Finding the pressure that gives CdGeAs4P2 (P-6m2) the wanted volume per atom

Goal: find the pressure that brings the volume per atom of CdGeAs4P2 (P-6m2) to 17.7 Å³, give or take 0.1 Å³. Method: PET-OMAD-S, code: UPET. The setup allows runs at 0, 3, 6 and 12 GPa and at nothing in between.

Starting point: 0 GPa, which gives 18.9 Å³. The current result is too high. It helps to recall that pressure lowers the volume per atom. Following that, we moved to 6 GPa, with a result of 17.6 Å³. This is close enough to the target of 17.7 Å³, and the search stops after two runs.